For MoC (WC type), we seek the pressure that yields a volume per atom of 10.10 Å³ to within 0.01 Å³, by means of PBE calculations in Quantum ESPRESSO 7.5. Runs are available exclusively at 0, 2.5, 5 and 10 GPa, and no intermediate settings were examined.

The first calculation, at 0 GPa, gives 10.37 Å³. The present value is too high. Because pressure lowers the volume per atom, the appropriate next setting is 5 GPa, and this yields 10.23 Å³. A straight line through the last two runs reaches the target at approximately 9.6 GPa. The nearest available setting, 10 GPa, gives 10.10 Å³. The target is reproduced within the tolerance, and the search terminates at this point.